### Finding the right maximum zone-centre phonon frequency without LO shift among crystals of space group R3m

Goal: find which of 12 crystals of space group R3m has a maximum zone-centre phonon frequency without LO shift of 439 cm⁻¹, within 40 cm⁻¹. We calculate the maximum zone-centre phonon frequency without LO shift one candidate at a time with PBEsol in VASP 6.6.1. Each candidate's volume per atom is known from previous calculations and listed below.

| candidate | volume per atom (Å³) |
|---|---|
| AlB4N5 | 6.7 |
| Y2CoAgBi2 | 23.5 |
| Y2GaInN4 | 12.6 |
| AlInP2 | 22.8 |
| SrAsH | 21.4 |
| CdPbTeSe | 27.6 |
| WMoC | 12.2 |
| CdSiTeC | 21.7 |
| MgZn3O4 | 11.9 |
| CaZnSeS | 26.3 |
| MgHgS2 | 24.0 |
| In2Ni3PBr | 16.3 |

Earlier results for crystals of space group R3m show that those with a larger volume per atom mostly have a lower maximum zone-centre phonon frequency without LO shift, which helps pick the next candidate.

We started with CdPbTeSe. Its maximum zone-centre phonon frequency without LO shift comes out at 131 cm⁻¹. Below target. Next is Y2CoAgBi2, with a smaller volume per atom (23.5 Å³). Result: 190 cm⁻¹. That falls short. Trying a smaller volume per atom with SrAsH (21.4 Å³) gives 1869 cm⁻¹. From a straight line through the last two results, we'd want a volume per atom near 23.2 Å³. AlInP2 comes nearest (22.8 Å³) and gives 418 cm⁻¹. That settles it: this is the crystal we were looking for.